The task is to find which of 9 crystals that contain phosphorus has a density of states near the Fermi level of 0.38 states/eV per atom, within 0.02 states/eV per atom. The density of states near the Fermi level is calculated for one candidate at a time with rev-vdW-DF2 in VASP.

For all candidates the mean atomic mass is available in advance:

```
candidate	structure	mean atomic mass (u)
WPI	P-6m2	113.90
BSbP2	P-3m1	48.63
TiWP2I2	P-6m2	91.24
AlBPN	Cm	20.69
SiPI	P3m1	61.99
AlSbAsP	R3m	63.66
Ga2PN	Amm2	46.11
FeCoPI	Pmm2	68.16
AlBP2	Pmma	24.93
```

Earlier results show that densities of states near the Fermi level of crystals that contain phosphorus mostly rise with their mean atomic masses. The choice of candidates follows this.

The search starts with AlBPN, which gives 0.10 states/eV per atom.

The result falls short of the target. The next candidate has a higher mean atomic mass: Ga2PN (46.11 u), which gives 0.03 states/eV per atom.

For Ga2PN, the value shifted in the wrong direction. The mean atomic mass therefore does not determine the result alone, and further candidates are needed. Since the value is below the target, AlSbAsP is chosen next for its higher mean atomic mass of 63.66 u. It yields 0.39 states/eV per atom.

The result matches the target, which identifies this crystal as the one sought and ends the search.